For HgS (Pnma), the share of S replaced by Se is sought at which the density equals 7.91 g/cm³ within a tolerance of 0.04 g/cm³. The calculations use PET-OMat-S+D3(BJ) in UPET 0.3.1. At settings other than 0, 25, 50, 75 and 100 %, no runs could be done.

The search begins at 100 %, where the result is 8.78 g/cm³.

The first run was made at one end of the available range of settings, and its value was too high. Only settings on one side therefore remain, and the next run, at 50 %, gives 8.36 g/cm³.

Since the result moved toward the target without reaching it, the next run is made further on, at 25 %. It yields 8.13 g/cm³.

A straight line fitted through the two latest points meets the target near 1 %. The closest setting available, 0 %, yields 7.92 g/cm³.

Since this value satisfies the tolerance, the search terminates after four runs.